Which of 10 crystals that contain strontium has a maximum zone-centre phonon frequency without LO shift of 839.26 cm⁻¹, within 30.00 cm⁻¹? We calculate the maximum zone-centre phonon frequency without LO shift for one candidate at a time with PBEsol in VASP 6.6.1.

Below is the mean nearest-neighbour distance for each candidate. These values come from earlier calculations.

| candidate | structure | mean nearest-neighbour distance (Å) |
|---|---|---|
| SrInSn | P6_3/mmc | 3.050 |
| NaSrIn3P4 | P-43m | 2.646 |
| SrIrAs | P6_3/mmc | 2.704 |
| SrCaPBr | P4/mmm | 2.927 |
| SrLaScO4 | I4mm | 2.139 |
| SrGa2Ag3 | P6/mmm | 2.801 |
| SrHCl | P6_3/mmc | 2.602 |
| SrZn2As2 | P-3m1 | 2.641 |
| SrAlGeH | P3m1 | 2.122 |
| BaSrF4 | P4/mmm | 2.553 |

The choice follows a trend seen in earlier results for crystals that contain strontium. When the mean nearest-neighbour distance is larger, the maximum zone-centre phonon frequency without LO shift is mostly lower. Candidate 1 is SrAlGeH, with a result of 1208.84 cm⁻¹. Too high. We pick a candidate with a larger mean nearest-neighbour distance, BaSrF4 (2.553 Å). The result is 337.23 cm⁻¹. The result is below the target. Next is SrLaScO4, whose mean nearest-neighbour distance is smaller, at 2.139 Å. It gives 628.47 cm⁻¹. After three runs, the search stopped without a hit. The expected range for the mean nearest-neighbour distance is 2.122 Å to 2.139 Å. This follows from the results and the rule used to pick candidates. No untried candidate is inside this range. The best result was 628.47 cm⁻¹, for SrLaScO4.